The question addressed here is what biaxial strain in the (0001) plane gives TiPt4Te6Se4 (P3m1) a volume per atom of 23.635 Å³, to within 0.030 Å³. Each step is a calculation with rev-vdW-DF2, carried out in VASP 6.6.1. The available settings are limited to -1.2, 0, +1.2 and +2.4 %.

At +2.4 %, the starting point, the result is 24.116 Å³. The value so far is too high. Since stretching a crystal usually gives it more volume, the next run used +1.2 %, which gave 23.908 Å³. A straight line through the last two runs reaches the target at about -0.4 %. The nearest available setting is 0 %, which gives 23.715 Å³. Still short of the target, though heading the right way. Continuing to -1.2 % gives 23.546 Å³. The search ends without a match. The target of 23.635 Å³ lies between the results for -1.2 % and 0 %, which are neighbours among the available settings, yet both are outside the tolerance. 0 % comes closest with 23.715 Å³. Interpolating linearly gives roughly -0.6 %.

The table below lists every run described above, in the order in which they were carried out.

```
strain (%)  volume per atom (Å³)
2.4                       24.116
1.2                       23.908
0                         23.715
-1.2                      23.546
```